# Which of the crystals that contain calcium has the required refractive index

We searched 11 crystals that contain calcium for a refractive index of 1.5 (tolerance 0.1), calculating one candidate after another with PBEsol in the unnamed plane-wave code.

Previous calculations provide the minimum direct gap for every candidate, listed below.

| candidate | minimum direct gap (eV) |
|---|---|
| Ca2PH3O6 (P-62m) | 1.4 |
| CaC2 (C2/m) | 2.6 |
| BaCaTi2O6 (P4mm) | 2.3 |
| CaF2 (Pmc2_1) | 6.7 |
| CaMgSi2O6 (C2/c) | 5.1 |
| CaMg2Hg3O6 (C2/m) | 2.3 |
| CaIn2Te4 (I-4) | 1.3 |
| CaZnO2 (P-4m2) | 1.9 |
| CaF2 (P4/mmm) | 5.7 |
| CaPbO3 (R-3) | 1.8 |
| CaSeO4 (Cmcm) | 4.2 |

For crystals that contain calcium, earlier results show that a larger minimum direct gap mostly goes with a lower refractive index. The choice of candidate follows this. The search starts with CaSeO4, giving 1.7. Above the target, hence a larger minimum direct gap: CaMgSi2O6, with 5.1 eV, gives 1.7. The value is too high, so the next candidate, CaF2 (P4/mmm), has a larger minimum direct gap (5.7 eV). It yields 1.5. This meets the target of 1.5, so it is the crystal in question.